## Screening crystals that contain iodine for a target volume per atom

Among 10 crystals that contain iodine, we look for a volume per atom of 24.6 Å³, allowing 0.8 Å³. Candidates are calculated one after another with optB88-vdW in SIESTA 5.4.2. Each candidate's mean atomic mass is already available, as shown below.

```
candidate  structure  mean atomic mass (u)
MoPI           P-6m2                    85
Mg4PI5         P-62m                    76
AuTeI         P2_1/c                   150
KI         rock salt                    83
ScV2IN2        P-6m2                    50
PbICl           Pnma                   123
BaI2            R-3m                   130
Sr3SnI8         P3m1                   116
NiICl            R3m                    74
Tl2ICl          Amm2                   143
```

Among crystals that contain iodine, a higher mean atomic mass has mostly gone with a larger volume per atom in earlier results. We use this to pick candidates.

Starting with Tl2ICl, we obtain a volume per atom of 36.7 Å³.

The result is above the target. Next is Sr3SnI8, with a lower mean atomic mass of 116 u, giving 44.0 Å³.

Against expectation, Sr3SnI8 moved the result away from the target. The mean atomic mass is clearly only part of the picture, and we continue. To bring the value down, the search moves to a lower mean atomic mass and takes ScV2IN2 (50 u), which gives 14.4 Å³.

The last two results point, on a straight line, to a mean atomic mass of about 73 u. The nearest remaining crystal is NiICl, with 74 u, giving 24.7 Å³.

That matches the target of 24.6 Å³, so this is the crystal sought.